Which of 13 crystals of three elements has an effective electron mass of 0.49 mₑ, within 0.04 mₑ? To find out, the effective electron mass is calculated for one candidate at a time with PBEsol in ABINIT 10.8.3. Before the search begins, it helps to recall the minimum direct gap of each candidate, which earlier calculations have already provided. These values are given in the following table.

| candidate | structure | minimum direct gap (eV) |
|---|---|---|
| HfPbO3 | cubic perovskite | 2.396 |
| Sc4GaN5 | C2/m | 1.233 |
| HfWO5 | Pmc2_1 | 0.846 |
| NaNbO3 | Amm2 | 2.917 |
| ScAlP2 | P3m1 | 1.735 |
| Ga2AsP | P-4m2 | 1.029 |
| ScAsO4 | I-4 | 4.800 |
| GaHO2 | Pnma | 3.661 |
| Cd2TeSe | Pmn2_1 | 0.313 |
| ScGaO3 | R32 | 3.920 |
| Al3InO6 | Cm | 1.729 |
| AlInO3 | I4/mcm | 0.843 |
| GeSnO4 | P-42_1m | 0.931 |

The choice of candidates is guided by what earlier results show for crystals of three elements, namely that those with a larger minimum direct gap mostly have a larger effective electron mass. The search begins with Al3InO6, which yields 0.33 mₑ. Being below the target, the result points toward a larger minimum direct gap, so we calculate HfPbO3 (2.396 eV) and find 0.26 mₑ. With HfPbO3, the value moved away from the target rather than toward it. This shows that the minimum direct gap is not the only factor, and the search goes on. Since the value lies below the target, we turn to a crystal with a larger minimum direct gap, namely NaNbO3 with 2.917 eV, and obtain 0.48 mₑ. This crystal is therefore the one the search was looking for.